### Matching a target transverse speed of sound within crystals of space group Cmm2

Among 9 crystals of space group Cmm2, we searched for one with a transverse speed of sound of 3.01 km/s, within 0.06 km/s, calculating the transverse speed of sound with PET-OMat-S in UPET for one candidate at a time.

Earlier calculations had provided the mean nearest-neighbour distance for every candidate, as summarised in the following table.

```
candidate     mean nearest-neighbour distance (Å)
KEuCu5Pd5                                    2.63
Mg3Zn3Cd2Se8                                 2.55
TiTaW2                                       2.75
TiTaNbMo3                                    2.73
W2SiGeO8                                     1.89
TiIr2WO8                                     1.95
Hf2NbVO8                                     2.03
Mg3Zn3Cd2Te8                                 2.75
Mg3Zn3Cd2S8                                  2.43
```

For crystals of space group Cmm2, earlier results indicated that the transverse speed of sound was mostly lower when the mean nearest-neighbour distance was larger. The choice of candidates followed this trend. We began with KEuCu5Pd5, which gave 2.27 km/s. As the result was too low, Hf2NbVO8 followed, with a smaller mean nearest-neighbour distance of 2.03 Å. It gave 3.41 km/s. Since the value exceeded the target, the next candidate was chosen with a larger mean nearest-neighbour distance. The calculation for Mg3Zn3Cd2S8 (2.43 Å) yielded 2.58 km/s. The interval from 2.03 Å to 2.43 Å in mean nearest-neighbour distance was indicated by the results and the search rule as the location of the wanted crystal. No untried candidate lay within it, so the search was closed. The closest computed value was that of Hf2NbVO8, 3.41 km/s.